We seek the biaxial strain in its plane at which GaS (single layer) has a minimum direct gap of 1.846 eV, to within 0.060 eV. The minimum direct gap is calculated with LDA using Quantum ESPRESSO. These calculations start from structures relaxed with PBE. Consider only 0, +1.5, +3 and +4.5 %, since runs at any other setting are not possible here.

The run at 0 % returns 2.328 eV.

The first value is too high, and it was obtained at an end of the range. Only one direction is left. Setting +1.5 % gives 1.988 eV.

The value moved toward the target but did not reach it, so we continue to +3 %. The result is 1.681 eV.

No available setting meets the tolerance. The target 1.846 eV falls between the results for +1.5 % and +3 %, which are adjacent settings. The closest result is 1.988 eV, at +1.5 %. A straight line between the two results gives about +2.2 % for the target.